Question: at which pressure does the change in volume per atom of AlGa6InSb8 (F-43m) come to −2.0 %, within 0.1 %? I answer it with PET-MAD-S 1.6 calculations in UPET. My choice is limited to 0.5, 1, 1.5 and 2 GPa.

Starting point 1.5 GPa. Result: −2.9 %. That is below the target. I cannot yet tell the direction, so I run 0.5 GPa as well. Result: −1.0 %. A straight line through the last two runs reaches the target at about 1.03 GPa. The nearest setting available is 1 GPa, which gives −2.0 %. That meets the target of −2.0 %, and I end the search.